To find the biaxial strain in the (0001) plane at which the density of ZnCdSeS (P3m1) comes to 4.89 g/cm³ (within 0.01 g/cm³), I ran PBE calculations in VASP. Settings other than -1, -0.5, 0, +0.5 and +1 % could not be run, so only those values are covered.

A first run at 0 % yields 4.83 g/cm³. The value so far is too low. Since stretching a crystal usually lowers its density, the next setting to try is -1 %, which gave 4.89 g/cm³. With that, the target is met within tolerance and no further runs are needed.